The aim is to find the thickness of a film with (11-20) faces at which the minimum direct gap of AgHF2 (R-3m) reaches 1.70 eV, within 0.04 eV. Calculations with PBEsol in Quantum ESPRESSO 7.5 are used to answer this. Because the runs were restricted to 3.7, 5.6, 7.4 and 9.3 Å, intermediate settings are not considered here.

For the first run, at 5.6 Å, the value obtained is 2.01 eV. The value is too high. Since one run alone does not indicate the direction, a second calculation follows at 9.3 Å, yielding 1.73 eV. Since the target of 1.70 eV is met within the tolerance, the search stops here.